**Target mean nearest-neighbour distance of CaO (rock salt): determination of the pressure**

The pressure is sought at which CaO (rock salt) has a mean nearest-neighbour distance of 2.32 Å within 0.01 Å. Each run is a PBEsol calculation in the unnamed plane-wave code. Calculations are available only at 0, 4, 8 and 12 GPa.

A first run at 0 GPa yields 2.38 Å. So far the value is too high, and pressure usually brings the atoms closer together. This points to 8 GPa, which gives 2.34 Å. By a straight line through the last two results, the target lies at about 12.0 GPa. Run at the nearest setting, 12 GPa: 2.32 Å. This meets the target within the tolerance, and no further runs are needed.